### Search among crystals of two elements for a chosen band gap

Question: which of 9 crystals of two elements has a band gap of 6.832 eV, within 0.100 eV? Method: r2SCAN+rVV10 in the unnamed plane-wave code, one candidate per run.

The table lists the formation energy of each candidate, taken from earlier calculations.

<table>
<tr><th>candidate</th><th>structure</th><th>formation energy (eV/atom)</th></tr>
<tr><td>TaRe</td><td>Cmmm</td><td>-0.25</td></tr>
<tr><td>CdS</td><td>wurtzite</td><td>-0.84</td></tr>
<tr><td>Nb2O5</td><td>I4/mmm</td><td>-2.71</td></tr>
<tr><td>Al2O3</td><td>R-3</td><td>-3.29</td></tr>
<tr><td>MoB</td><td>I4_1/amd</td><td>-0.54</td></tr>
<tr><td>SbO2</td><td>C2/c</td><td>-1.57</td></tr>
<tr><td>SiGe</td><td>zinc blende</td><td>0.01</td></tr>
<tr><td>SnS</td><td>Pnma</td><td>-0.58</td></tr>
<tr><td>Cu4Mo</td><td>I4/m</td><td>0.32</td></tr>
</table>

The choice is guided by earlier results for crystals of two elements. In these, a higher formation energy mostly comes with a smaller band gap.

1. First candidate: SbO2, with a band gap of 2.884 eV.
2. Too low. Al2O3 is chosen next for its lower formation energy of -3.29 eV/atom. The result is 6.894 eV.

This is within tolerance. The search ends with Al2O3, at 6.894 eV, after two runs.